Which share of W replaced by Mo brings the mean nearest-neighbour distance of W2Te3Se (single layer) to 2.680 Å? We accept anything within 0.001 Å. To find out, we run LDA in SIESTA 5.4.2. Nothing between the listed points is computed. The available settings are 0, 25, 50, 75 and 100 %.

The first run is at 100 %. It gives 2.675 Å.

At the extreme setting used first, the computed value is too low. The remaining settings lie on a single side, and 50 % is taken next. It gives 2.680 Å. This is close enough to 2.680 Å. We are done, after two runs.